Calculations with PET-OMAD-S in UPET 0.3.1 search 17 crystals of space group P4/mmm that contain selenium for a density of 6.32 g/cm³, within 0.20 g/cm³. One candidate is calculated at a time. The table lists the candidates with their known mean atomic mass.

```
candidate    mean atomic mass (u)
MgSnSeS                     63.51
Li2Mg3As2Se                 39.45
Sn4Se3S                     92.98
Sr2SeS                      71.57
KLaSn2Se6                   88.93
WMoSe6                      94.20
Ge2SeS                      64.07
HgPbTeSe                   153.59
Sn2SeS                      87.11
LiInSe2                     69.93
Cd4Se3S                     89.83
Pb2TeSe                    155.24
Hg3PbTe3Se                 158.84
GeSn3Se4                    93.08
SrPbSe2                    113.19
Mg4Te2SeS                   57.93
Pb2SeS                     131.36
```

In crystals of space group P4/mmm that contain selenium, the mean atomic mass and the density mostly rise together, as earlier results show. Those with a higher mean atomic mass thus tend to have a higher density. This guided the search.

First, Sn2SeS is tried. It gives a density of 5.78 g/cm³. The value is too low. The search moves to a higher mean atomic mass. WMoSe6, with 94.20 u, gives 5.38 g/cm³. The result for WMoSe6 moved away from the target. This goes against the rule of thumb. The mean atomic mass is not all that counts. The search continues. Since the result lies below the target, I pick SrPbSe2, whose mean atomic mass is higher at 113.19 u. It gives 6.45 g/cm³. This is the crystal that was looked for. No further crystals were checked.